The aim is to find which of 11 crystals of space group F-43m has a bulk modulus of 255.5 GPa, within 6.0 GPa. The bulk modulus is calculated for one candidate at a time with PET-MAD-S 1.6 in UPET. Earlier calculations provide the formation energy of all candidates. They are collected in the table below.

```
candidate  formation energy (eV/atom)
SiGe5N8                       -0.2172
TiCu4Pt                       -0.3100
RbKTiCl6                      -2.1128
Li2AuGe                       -0.4886
BaLaCd4                       -0.3320
MgZrAlIr                      -0.6224
TiCu4Ag                       -0.0617
SrLaCd4                       -0.3579
CsNaGeCl6                     -1.4866
CaHfZnIr                      -0.3769
CaLaCd4                       -0.3810
```

The choice is guided by earlier results for crystals of space group F-43m: a higher bulk modulus is mostly found where the formation energy is higher.

1. The search starts with SrLaCd4, which gives 50.7 GPa.
2. The result is too low, so the next candidate has a higher formation energy: SiGe5N8, at -0.2172 eV/atom. It gives 255.4 GPa.

This crystal is the one that was looked for, and the search ends here.